Searching among crystals that contain tantalum for a wanted formation energy

We want to find, among 11 crystals that contain tantalum, a crystal with a formation energy of −2.403 eV/atom, allowing 0.100 eV/atom either way. The formation energy is calculated for one candidate after another with PBEsol in VASP 6.6.1.

From earlier calculations, we already know the mean nearest-neighbour distance of each candidate. They are listed here.

```
candidate           mean nearest-neighbour distance (Å)
Na2TaNbO6 (Pmm2)                                  2.062
TiTa2CN2 (P-3m1)                                  2.160
Ta2NbAsO10 (Cm)                                   1.862
TaMnGa2 (Cmmm)                                    2.663
Ta2Co3Si4 (P-3m1)                                 2.325
Ta2C (R-3m)                                       2.166
TaWMo2C4 (P-6m2)                                  2.083
Hf2Ta2NbC5 (R-3m)                                 2.242
Ta2WN3 (P-62m)                                    2.050
Ta3BeGa (Cmmm)                                    2.433
HfTiTa2O8 (I4/mmm)                                2.128
```

Earlier results for crystals that contain tantalum show that those with a larger mean nearest-neighbour distance mostly have a higher formation energy. We can use this to guide our choice.

1. First up is Ta2C, for which we obtain −0.512 eV/atom.
2. To bring the value down toward the target, we try Ta2NbAsO10, with a smaller mean nearest-neighbour distance of 1.862 Å. The result is −2.400 eV/atom.

We are now close enough to the target of −2.403 eV/atom, and this crystal is the one we wanted.